Runs with LDA in Quantum ESPRESSO 7.5 are used to find a crystal with a work function of 4.515 eV, within 0.050 eV. There are 14 films that contain hafnium to choose from, and they are calculated one at a time. Earlier calculations give the mean nearest-neighbour distance for every candidate. They are listed below.

| candidate | crystal structure | film | mean nearest-neighbour distance (Å) |
|---|---|---|---|
| Zr2Hf3C5(001) | – | 12 Å, Zr at the surface | 2.258 |
| ZrHfC2(110) | P4/mmm | 9.2 Å | 2.255 |
| Hf2CN(10-10) | R-3m | 3.7 Å | 2.050 |
| Hf2Ti7(010) | Amm2 | 6.8 Å | 2.673 |
| HfN(001) | rock salt | 8.9 Å | 2.161 |
| HfTiN2(110) | P4/mmm | 4.3 Å | 2.084 |
| Hf3Nb2C5(001) | – | 12 Å, Nb at the surface | 2.162 |
| HfMoCN(11-20) | P3m1 | 5.9 Å | 2.055 |
| HfTi5N6(100) | C2/m | 9.0 Å | 2.037 |
| HfTaN2(11-20) | P-6m2 | 7.5 Å | 2.096 |
| Hf3CN2(10-10) | P-3m1 | 8.3 Å | 2.109 |
| HfC(110) | rock salt | 14.5 Å | 2.238 |
| ZrHfN2(11-20) | P-6m2 | 4.7 Å | 2.089 |
| ZrHf2C3(001) | Immm | 4.9 Å | 2.245 |

The choice of candidates is guided by earlier results. For films that contain hafnium, those with a larger mean nearest-neighbour distance mostly have a larger work function. The search starts with HfTaN2(11-20). The result is 4.356 eV. This result is too low. A crystal with a larger mean nearest-neighbour distance is therefore next. This is HfN(001), with a mean nearest-neighbour distance of 2.161 Å. It gives 2.557 eV. The result for HfN(001) moved away from the target, against the rule of thumb. So the mean nearest-neighbour distance is not all that counts. The search goes on. Since the value falls short of the target, the search turns to a crystal with a larger mean nearest-neighbour distance, namely Hf2Ti7(010) (2.673 Å). The result is 4.535 eV. This is within the tolerance. This crystal is the one sought.